Our question: among 14 crystals of space group P-6m2, which one has a density of states near the Fermi level of 0.259 states/eV per atom, to within 0.010 states/eV per atom? Each candidate is calculated separately with rev-vdW-DF2 in CP2K 2026.2. Before these calculations, the crystal structures had been relaxed with a different method, PBE. Each candidate's mean atomic mass is known in advance and appears in the table.

```
candidate  mean atomic mass (u)
Sc4AlGeC2                 37.93
GaAg6Sb                  104.84
Zn6GaSb                   72.97
GaTl6Sb                  177.22
Ta4AlGeC2                105.93
Zr4AlGeC2                 61.07
TaW2N3                    98.44
Hf4AlGeC2                104.70
GaIn6Sb                  110.05
GaBC                      30.85
SiBC                      16.97
Ru3Mo                     99.79
Nb2MoCN2                  53.63
TaNbC2                    74.47
```

For crystals of space group P-6m2, earlier results suggest that a higher mean atomic mass usually goes with a higher density of states near the Fermi level. This helps us decide which candidate to try.

The first candidate is GaTl6Sb, and its density of states near the Fermi level comes out as 0.464 states/eV per atom.

To bring the value down toward the target, we try GaIn6Sb, with a lower mean atomic mass of 110.05 u. The result is 0.537 states/eV per atom.

With GaIn6Sb, the search moved away from the target despite the rule of thumb. The mean atomic mass does not decide everything, and we continue. We are above the target, so we go to Nb2MoCN2, whose mean atomic mass of 53.63 u is lower. This gives 0.314 states/eV per atom.

From a linear estimate through the last two points, the target lay near a mean atomic mass of 39.71 u. The nearest candidate left was Sc4AlGeC2, with 37.93 u. Its result was 0.409 states/eV per atom.

The result for Sc4AlGeC2 moved away from the target, against the rule of thumb. So the mean atomic mass is not all that counts, and we go on with the search. To bring the value down toward the target, we try SiBC, with a lower mean atomic mass of 16.97 u. The result is 0.208 states/eV per atom.

If the mean atomic mass and the result were linked by a straight line, the target would sit at about 22.29 u. We choose GaBC, whose mean atomic mass of 30.85 u is closest, and get 0.262 states/eV per atom.

This crystal matches the target closely enough, and the search is complete.